Our goal was a maximum atomic spin moment of 0.46 μB, within 0.01 μB, for Al2Co (P-3m1). The question was which pressure gave this, and we found out by calculation with PBE in FLEUR MaX-R8.1. The structures used here came from an earlier relaxation with PBEsol. We restricted ourselves to 0, 2, 4 and 8 GPa, because no calculations could be carried out at any other setting.

The first run, at 0 GPa, gave 0.51 μB. We had started at one end of the range, and the result there was already too high. Because no setting lay further out on that side, the search could only continue in the other direction. The next run used 2 GPa and returned 0.49 μB. Using a linear estimate from the last two runs, we expected the target at about 5.0 GPa. The run at 4 GPa, the nearest available setting, gave 0.46 μB. This was within the tolerance, so the search stopped here.